Calculations with PBE in Quantum ESPRESSO were run on one candidate at a time to find which of 12 films with (0001) faces had a work function of 3.7 eV, within 0.1 eV. Values of mean nearest-neighbour distance for each candidate, taken from earlier calculations, were as follows.

```
candidate     crystal structure                     film  mean nearest-neighbour distance (Å)
La(0001)               P6_3/mmc                    9.1 Å                                3.649
NbSi2(0001)              P6_422                   11.0 Å                                2.591
TiNi3(0001)            P6_3/mmc                   14.6 Å                                2.488
Au(0001)                    hcp                   12.2 Å                                2.921
Tl(0001)                    hcp                    5.6 Å                                3.576
Mg3Au(0001)                   –   8 Å, Mg at the surface                                2.779
ZnAl2(0001)                   –   7 Å, Al at the surface                                2.633
GaP(0001)                     –  13 Å, Ga at the surface                                2.339
Pt2Si3(0001)           P6_3/mmc                    6.0 Å                                2.421
Tc(0001)                    hcp                    4.4 Å                                2.544
WMo3(0001)                 R-3m                    3.7 Å                                2.462
In(0001)               P6_3/mmc                   13.8 Å                                3.363
```

For films with (0001) faces, earlier results indicated that work function mostly fell as mean nearest-neighbour distance rose, with a larger mean nearest-neighbour distance giving a smaller work function. Candidates were chosen accordingly.

1. The search began with Tc(0001), whose work function came out as 4.7 eV.
2. Being too high, the value called for a crystal with a larger mean nearest-neighbour distance. In(0001), at 3.363 Å, was chosen and gave 3.9 eV.
3. The last two results, joined by a straight line, suggested a mean nearest-neighbour distance of about 3.568 Å. The next run was therefore for Tl(0001), at 3.576 Å, and gave 3.7 eV.

Its result lay close enough to the target of 3.7 eV, so this was the crystal that was looked for.